We want the thickness of a film with (001) faces at which CaSe (rock salt) has a minimum direct gap of 2.04 eV, give or take 0.02 eV. The runs below use PBEsol in GPAW. You can't pick an arbitrary value here. Runs are possible only at 5.9, 8.8, 11.8 and 14.7 Å.

The first run, at 11.8 Å, gives 2.08 eV. Too high, but a single run doesn't show the trend. A second run at 5.9 Å gives 2.34 eV. Wrong direction. Trying the other side, at 14.7 Å, gives 2.03 eV. That meets the target within the tolerance, and the search ends here.

All of the runs discussed so far, in the sequence they were performed:

<table>
<tr><th>thickness (Å)</th><th>minimum direct gap (eV)</th></tr>
<tr><td>11.8</td><td>2.08</td></tr>
<tr><td>5.9</td><td>2.34</td></tr>
<tr><td>14.7</td><td>2.03</td></tr>
</table>